The question is which of 12 crystals that contain copper has a density of 5.247 g/cm³, to within 0.200 g/cm³. The density is calculated for one candidate at a time with PBEsol in VASP. Known values of mean atomic mass for all candidates:

```
candidate,structure,mean atomic mass (u)
CaZnCu4,Cmmm,59.9
YCu2Sn,Heusler,83.7
CdCuAgGeTe4,C2,108.4
AlGaCu2O4,Imm2,36.0
MgZnCu2,Heusler,54.2
FeCoNiCu,Pmn2_1,59.3
NiCu6Pt,P-6m2,79.4
ZrTiCu2,Amm2,66.5
Ni3Cu2AuSn2,Pm,92.2
ScAlCu2O4,P312,32.9
CoCu4Pt,R-3m,84.7
Ti3Ta2CuRh4,P4mm,98.1
```

The choice is steered by earlier results for crystals that contain copper, in which mean atomic mass and density mostly rise together, a higher mean atomic mass going with a higher density. A first run on YCu2Sn returns a density of 7.959 g/cm³. That is too high, so a crystal with a lower mean atomic mass is next: MgZnCu2, whose mean atomic mass is 54.2 u. It gives 6.693 g/cm³. Too high. Moving to a lower mean atomic mass, we try AlGaCu2O4 (36.0 u), which gives 5.721 g/cm³. As the result is above the target, the next candidate should have a lower mean atomic mass. ScAlCu2O4, at 32.9 u, comes out at 4.860 g/cm³. Search ended with nothing in range. To reach 5.247 g/cm³, the crystal would need a mean atomic mass somewhere between 32.9 u and 36.0 u, judging by the results so far and the rule we have followed. No untried candidate falls there. Best result: 4.860 g/cm³, for ScAlCu2O4.